Among 9 crystals of three elements, the one with an estimated Vickers hardness of 2.6 GPa, within 0.1 GPa, is sought. Candidates are calculated one after another with GFN1-xTB, using tblite 0.8.0.

For each candidate, the bulk modulus has been determined in earlier calculations:

| candidate | structure | bulk modulus (GPa) |
|---|---|---|
| Si5Ge6Sn | P3m1 | 72.2 |
| Al5InP6 | C222 | 69.7 |
| Al4SbP3 | P-43m | 72.5 |
| In5As3P2 | R3m | 58.6 |
| SiGe5C2 | P-42m | 96.6 |
| In8AsP7 | R3 | 66.7 |
| Si2Ge3Sn | P3m1 | 68.8 |
| Si3SnC4 | Pmm2 | 192.6 |
| In5AsP4 | Cm | 64.3 |

For crystals of three elements, a higher bulk modulus has in earlier results usually been accompanied by a higher estimated Vickers hardness. The next candidate was selected accordingly.

1. Starting with Si3SnC4, the calculated value is 17.8 GPa.
2. This result is too high, so a crystal with a lower bulk modulus is taken next: In5As3P2, with 58.6 GPa. It gives 2.6 GPa.

As the result lies within the tolerance, the search ended with this crystal.